Out of 12 crystals that contain indium, I want one whose formation energy comes to -1.97 eV/atom within 0.08 eV/atom. The calculations use PBE in SIESTA 5.4.2, and I do them for one candidate at a time.

The table below lists the volume per atom of each candidate from earlier calculations.

```
candidate    structure  volume per atom (Å³)
In3Sb2As         I-4m2                34.387
In2Ni6BiSb        Pmm2                16.279
Ga3InSb2P2         R3m                27.202
Al2In2Sb3As       Pmm2                31.708
AlGa5InSb7         R3m                31.317
InCuPt2         P4/mmm                16.014
AlIn5Sb6            Cm                35.749
In3Au3Sb2         Pmm2                26.294
AlInCdO4           R3m                12.855
CsTi2InO6       P4/mmm                12.509
LuScIn2N4           Cm                12.963
AlGaInP3            Cm                22.807
```

I picked the candidate using earlier results for crystals that contain indium, where the formation energy is mostly higher when the volume per atom is larger.

1. The first candidate is Al2In2Sb3As, with a formation energy of -0.18 eV/atom.
2. Above the target, so next comes CsTi2InO6, whose volume per atom is smaller at 12.509 Å³. It gives -2.36 eV/atom.
3. A straight line through the last two points gives a target volume per atom of roughly 15.944 Å³. Among those left, InCuPt2 is closest at 16.014 Å³, and its result is -0.31 eV/atom.
4. A linear estimate from the last two results points to a volume per atom near 13.176 Å³. The closest remaining crystal is LuScIn2N4, at 12.963 Å³, which gives -0.92 eV/atom.
5. That is too high, so the next candidate should have a smaller volume per atom. I chose AlInCdO4, whose volume per atom is 12.855 Å³. It gives -1.97 eV/atom.

That matches the target of -1.97 eV/atom, and the search ends after five runs.